# Picking a crystal by its mean nearest-neighbour distance from crystals of space group Amm2

We search 10 crystals of space group Amm2 for one with a mean nearest-neighbour distance of 1.71 Å, allowing 0.02 Å either way. Each candidate is calculated on its own, with PBE in VASP 6.6.1.

For every candidate, the mean atomic mass is known in advance:

```json
[
  {"candidate": "CsScHf2O6", "mean atomic mass (u)": 63.08},
  {"candidate": "HfTi3CN", "mean atomic mass (u)": 58.02},
  {"candidate": "LiGe2C4", "mean atomic mass (u)": 28.61},
  {"candidate": "GeSnPb14", "mean atomic mass (u)": 193.26},
  {"candidate": "Rb3KNi2O4", "mean atomic mass (u)": 47.69},
  {"candidate": "Zr2VPd3Si3", "mean atomic mass (u)": 70.77},
  {"candidate": "NaLiTa2O6", "mean atomic mass (u)": 48.78},
  {"candidate": "BaTiO3", "mean atomic mass (u)": 46.64},
  {"candidate": "Al4As3P", "mean atomic mass (u)": 45.46},
  {"candidate": "Ba2TaBiO6", "mean atomic mass (u)": 76.06}
]
```

To choose well, we use what earlier results show for crystals of space group Amm2, namely that a higher mean atomic mass mostly comes with a larger mean nearest-neighbour distance. Our first candidate, GeSnPb14, gives 2.95 Å. The value is above the target. We move to a lower mean atomic mass and pick LiGe2C4, with 28.61 u, which gives 1.71 Å. This crystal meets the target of 1.71 Å, so no more candidates need to be checked. In total the search took two runs.